Among 8 crystals that contain sodium, the aim is one with a band gap of 5.7 eV, give or take 0.2 eV. The band gap is calculated with G0W0@PBE in VASP for one candidate after another. Structural relaxation was done beforehand, with PBEsol. Already on hand for all candidates is the mean atomic mass, given below.

| candidate | mean atomic mass (u) |
|---|---|
| NaTaO3 (P4/mbm) | 50.39 |
| NaTiCuN2 (P-4m2) | 32.48 |
| NaZnP (P4/nmm) | 39.78 |
| Na2MgSe2 (P-4m2) | 45.65 |
| NaBr (CsCl type) | 51.45 |
| NaLi5Bi2 (P3m1) | 59.46 |
| NaSi2N3 (Cmc2_1) | 20.20 |
| NaAlH4 (I4_1/a) | 9.00 |

Guided by earlier results for crystals that contain sodium, the search relies on the finding that those with a higher mean atomic mass mostly show a smaller band gap.

1. The search starts with NaTiCuN2, which gives 1.6 eV.
2. Below the target, then. Next in line is NaAlH4, chosen for its lower mean atomic mass of 9.00 u, and it gives 6.8 eV.
3. Too high, then. Next is NaSi2N3, whose mean atomic mass of 20.20 u is higher, and it yields 6.1 eV.

After three runs, the search ends without a match. Judging by the results so far and the rule that steered the search, the crystal being sought should have a mean atomic mass between 20.20 u and 32.48 u, yet none of the untried candidates falls in that range. The nearest result came from NaSi2N3, at 6.1 eV.